**Finding a crystal with the wanted electron affinity among films that contain gallium**

Our target is an electron affinity of 4.91 eV, within 0.06 eV, among 10 films that contain gallium. The electron affinity is calculated one crystal at a time with r2SCAN in VASP.

We start from known values. Earlier calculations give the following mean nearest-neighbour distances:

| candidate | crystal structure | film | mean nearest-neighbour distance (Å) |
|---|---|---|---|
| ScGaO3(001) | Pnma | 7.5 Å | 1.9654 |
| GaTlTe2(100) | I4/mcm | 8.4 Å | 2.8448 |
| GaAgO2(11-20) | R-3m | 9.0 Å | 1.9614 |
| ScAl2GaO6(10-10) | P-3m1 | 5.4 Å | 1.8493 |
| Al3Ga2Sb5(11-20) | R3m | 8.7 Å | 2.6539 |
| Al2GaB3N6(10-10) | P31m | 4.3 Å | 1.5750 |
| Al4GaSb4As(010) | Cm | 6.5 Å | 2.5755 |
| AlGa4As5(100) | Imm2 | 6.0 Å | 2.4393 |
| Al2Ga3SbAs3N3(10-10) | P31m | 15.4 Å | 2.1122 |
| GaTlSe2(100) | I4/mcm | 8.0 Å | 2.6298 |

Earlier results give a guide for films that contain gallium: when the mean nearest-neighbour distance is larger, the electron affinity is mostly larger as well.

We begin with Al4GaSb4As(010), which gives 4.83 eV.

Since the result is below the target, we pick GaTlSe2(100), with a larger mean nearest-neighbour distance of 2.6298 Å. Result: 4.90 eV.

That is within the tolerance, so the search is over.